Searching crystals of space group C2/m for a chosen mean nearest-neighbour distance

The task: find, among 14 crystals of space group C2/m, a crystal whose mean nearest-neighbour distance is 2.5488 Å, within 0.0400 Å. Each candidate gets its own PET-MAD-S 1.6 calculation in UPET 0.3.1.

We already know the mean atomic mass of every candidate, as the table shows.

\begin{tabular}{lr}
\hline
candidate & mean atomic mass (u) \\
\hline
GaCo2CuO4 & 39 \\
NaCu3S2 & 46 \\
Na2CO3 & 18 \\
Ta3V2C5 & 70 \\
La5SbN4 & 87 \\
Si2GeSnO8 & 31 \\
SiGeSn2O8 & 39 \\
Zn2P2O7 & 28 \\
Nb2AlN3 & 42 \\
Sc2AlInN4 & 36 \\
Y2Sc3N5 & 38 \\
CaV2O6 & 26 \\
InAlN2 & 42 \\
Pb3SeS2 & 127 \\
\hline
\end{tabular}

The choice follows a trend seen in earlier results for crystals of space group C2/m. Those with a higher mean atomic mass mostly have a larger mean nearest-neighbour distance.

We start with CaV2O6, whose mean nearest-neighbour distance comes out at 1.7718 Å. The value is too low. Next comes La5SbN4, whose mean atomic mass of 87 u is higher, and it gives 2.5579 Å. That value matches the target, 2.5488 Å, and the search ends after two runs.